At which strain along [010] under uniaxial stress does the transverse strain of HfTi2MoC4 (C2/m) reach -0.501 %, within 0.050 %? Calculations with PBEsol in VASP answer this. Calculations are available only at the following settings: -2.4, -1.2, +1.2 and +2.4 %.

At -1.2 %, the first calculation gives 0.278 %.

The value so far is too high. Since a crystal that is stretched in one direction usually shrinks across it, the next setting should lie on the side this indicates, so we try +1.2 %. It gives -0.265 %.

If we draw a straight line through the last two results, it meets the target near +2.2 %. We run at +2.4 %, the closest setting available, and obtain -0.520 %.

That is close enough to -0.501 %, and the search stops after three runs.